Which of 10 crystals of two elements has a transverse speed of sound of 5.155 km/s, within 0.200 km/s? We calculate the transverse speed of sound for one candidate at a time, with PET-MAD-S 1.6 in UPET.

We already know the mean atomic mass for each candidate:

```
candidate    structure  mean atomic mass (u)
SnS          rock salt                 75.38
TaMo         CsCl type                138.45
LuS          rock salt                103.52
NaAu2      cubic Laves                138.98
ZrRu         CsCl type                 96.15
SiO2            rutile                 20.03
Nb2W3             Fmmm                147.47
GaSb             I-4m2                 95.74
MgO          rock salt                 20.15
AlCu         NiAs type                 45.26
```

Earlier results for crystals of two elements show that those with a higher mean atomic mass mostly have a lower transverse speed of sound. We use this to guide the choice.

1. We start with TaMo. The result is 2.361 km/s.
2. The value falls short. We choose AlCu, whose mean atomic mass of 45.26 u is lower. The calculation yields 3.074 km/s.
3. Below the target. Next comes SiO2, with a lower mean atomic mass of 20.03 u. It gives 7.205 km/s.
4. The last two results give a linear estimate: a mean atomic mass of about 32.55 u. We take MgO, at 20.15 u, as the nearest remaining candidate. It gives 6.164 km/s.

The search ends here without a match. The results so far and the search rule place the wanted mean atomic mass between 20.15 u and 45.26 u. No untried candidate falls in that range. The closest result is that of MgO, with 6.164 km/s.